In this exercise, the electron affinity of 9 films that contain magnesium is calculated one candidate at a time, using PW91 in GPAW, until one comes within 0.02 eV of 3.39 eV. Each crystal structure was first relaxed with PBE, and the calculations were then performed on the relaxed structures.

Earlier calculations have already provided the band gap for all the candidates, which are listed here.

```
candidate          crystal structure    film  band gap (eV)
MgO(001)                   rock salt   8.5 Å          3.533
Mg2SeS(11-20)                   P3m1   8.3 Å          3.067
MgZnCd2Te4(010)                   Cm   6.9 Å          1.742
MgZn3Se2S2(11-20)               P3m1   4.0 Å          3.062
MgCdS2(11-20)                   P3m1   8.2 Å          2.433
MgHf2O5(010)                    Cmcm  10.4 Å          3.612
MgZnSe2(11-20)                  P3m1   6.2 Å          2.453
MgZnTe2(11-20)                  P3m1  11.2 Å          2.015
MgTe(10-10)                 wurtzite   8.0 Å          2.490
```

For films that contain magnesium, previous calculations suggest that as the band gap rises, the electron affinity tends to fall. We choose the next candidate on that basis. The search begins with MgZn3Se2S2(11-20), for which the result is 3.15 eV. The value lies below the target, and the next choice is therefore MgTe(10-10), with a smaller band gap of 2.490 eV. Its result is 3.40 eV. MgTe(10-10) meets the target with 3.40 eV, after two runs.